## Matching a set effective hole mass within a group of crystals that contain caesium

The task is to find a crystal among 11 crystals that contain caesium whose effective hole mass is 0.43 mₑ. A deviation of 0.06 mₑ is allowed. We calculate one candidate after another with r2SCAN in VASP.

The table below lists the minimum direct gap of each candidate from earlier calculations.

\begin{tabular}{lr}
\hline
candidate & minimum direct gap (eV) \\
\hline
Cs2BaSnBr2Cl4 (I4/mmm) & 3.6 \\
Cs2GeSe3 (C2/m) & 2.1 \\
CsSnIBrCl (P4/mmm) & 0.4 \\
CsCaH3 (cubic perovskite) & 3.6 \\
Cs2GeH6 (Fm-3m) & 2.4 \\
Cs2AgBiBr6 (Fm-3m) & 2.7 \\
Cs2GeSnBr2Cl4 (I4/mmm) & 0.7 \\
Cs2Pb2Br3Cl3 (Pmm2) & 2.2 \\
CsBaI3 (Pnma) & 4.2 \\
CsMgBi (P4/nmm) & 1.1 \\
CsGaCl3 (Fm-3m) & 2.7 \\
\hline
\end{tabular}

For crystals that contain caesium, earlier results link two properties. A larger minimum direct gap mostly comes with a larger effective hole mass. We pick candidates with this in mind.

The first calculation is for CsGaCl3. It gives 0.74 mₑ. Too high. We move to a smaller minimum direct gap and choose Cs2GeSe3 (2.1 eV). The result is 1.68 mₑ. The value for Cs2GeSe3 is further from the target than before. The minimum direct gap alone does not decide the outcome. We keep searching. We are above the target. Next is Cs2GeSnBr2Cl4, with a smaller minimum direct gap of 0.7 eV. Its result is 0.08 mₑ. Draw a straight line through the last two points. It meets the target at a minimum direct gap of about 1.0 eV. We take CsMgBi, with 1.1 eV, which gives 0.45 mₑ. This is the crystal we were looking for. The search stops here.